Calculations with PBE in GPAW 26.7.0 serve to find the biaxial strain in the (001) plane at which the mean nearest-neighbour distance of Ti3VO8 (Cm) equals 1.842 Å within 0.001 Å. Runs could be performed at -1.5, -1, -0.5 and 0 % and at no other settings.

The search starts at 0 %, which gives 1.846 Å. It is known that stretching a crystal usually moves its atoms apart. As the current value is too high, the next run uses -0.5 % and gives 1.843 Å. With this value inside the tolerance, no further runs are needed.